# Matching a required minimum direct gap within crystals that contain silicon

Which of 17 crystals that contain silicon has a minimum direct gap of 4.9 eV, within 0.2 eV? The minimum direct gap is calculated with PBE in VASP 6.6.1 for one candidate at a time.

The formation energy of the candidates, as obtained in earlier calculations, is summarised in the following table.

```
candidate      structure  formation energy (eV/atom)
Y2Si2O7           P2_1/m                     -3.2436
NaLiSiH6           F-43m                     -0.0823
Sc2HfSiO7             Cm                     -3.3045
MgGa2SiO6          P-6m2                     -1.9835
LuNbSi2O8          I-4m2                     -2.8919
ZrSiGeO6              P2                     -2.5396
HfTi2Si3C6          P31m                     -0.1309
SiGe2Sn3N8            Pm                      0.0909
ZrPtSi      half-Heusler                     -1.0333
HfSiO4              F222                     -3.0503
HfSi4GeN8             Pm                     -0.8889
Si4Ge5Sn            Imm2                      0.0479
Si2PbN4            I-42d                     -0.2441
MgSiO3              Pnma                     -2.6185
TiSi5N8              I-4                     -0.9980
ZrSiO4              Fmmm                     -2.9781
SiGeO4              P6_3                     -2.1818
```

Among crystals that contain silicon, a higher formation energy mostly goes with a smaller value of minimum direct gap, according to earlier results. The search makes use of this. For Si2PbN4, the first candidate, the calculation gives 1.0 eV. The result lies below the target. The search therefore moves to HfSiO4, whose formation energy is lower at -3.0503 eV/atom, and obtains 4.8 eV. This crystal matches the target 4.9 eV, so the search stops here after two runs.